Screening crystals that contain titanium for a target Debye temperature

Using MACE-MPA-0 in MACE 0.3.16, we calculate the Debye temperature of one candidate after another from 15 crystals that contain titanium until one comes within 10 K of 551 K. The table below gives the mean atomic mass of each candidate, which is known in advance.

<table>
<tr><th>candidate</th><th>mean atomic mass (u)</th></tr>
<tr><td>Sr2TiReO6 (Fm-3m)</td><td>50.53</td></tr>
<tr><td>Ti2CuAg (P4mm)</td><td>66.79</td></tr>
<tr><td>TiNbSiC (R3m)</td><td>45.22</td></tr>
<tr><td>Zr4Ti2NbN7 (R-3m)</td><td>46.54</td></tr>
<tr><td>KLaTi2O6 (P4/mmm)</td><td>36.97</td></tr>
<tr><td>Ti3NbO8 (Cmmm)</td><td>30.37</td></tr>
<tr><td>TiNbMo2N4 (Cm)</td><td>48.59</td></tr>
<tr><td>TiGeO3 (cubic perovskite)</td><td>33.70</td></tr>
<tr><td>La4HfTi3O14 (R-3m)</td><td>50.08</td></tr>
<tr><td>Mg2TiGeS6 (R3)</td><td>36.15</td></tr>
<tr><td>TiAlCoIr (Pmmm)</td><td>81.50</td></tr>
<tr><td>Ti2In (P6_3/mmc)</td><td>70.18</td></tr>
<tr><td>TiAg3 (P4/mmm)</td><td>92.87</td></tr>
<tr><td>TiGa (P4/mmm)</td><td>58.80</td></tr>
<tr><td>TiTaNbNi9 (P4mm)</td><td>70.83</td></tr>
</table>

Since earlier results for crystals that contain titanium show the Debye temperature mostly to be lower when the mean atomic mass is higher, the candidates are chosen with this in mind.

For the first candidate, TiAlCoIr, the Debye temperature comes out at 375 K. Since the value falls short of the target, the next candidate should have a lower mean atomic mass. This is Sr2TiReO6, at 50.53 u, which yields 483 K. Assuming a straight line through the last two results gives an estimated mean atomic mass of 31.03 u. Of the candidates still open, Ti3NbO8, with 30.37 u, is closest. It gives 546 K. This is the crystal that was sought, so the search stops after three runs.